### Finding the pressure at which ZnCdSn2O4 (Pmm2) reaches a target lattice parameter c

The lattice parameter c of ZnCdSn2O4 (Pmm2) depends on the pressure. Using PBE+D3(BJ) in VASP 6.6.1, we search for the setting that brings it to 4.08 Å, within 0.03 Å. Each run must use one of the following settings: 0, 3, 6 and 9 GPa.

Starting at 9 GPa, the value comes out as 3.73 Å.
The value obtained so far is too low. Since pressure usually shortens the lattice parameters, the next run uses 3 GPa, which gives 4.08 Å.
This agrees with the target of 4.08 Å within the tolerance, which concludes the search after two runs.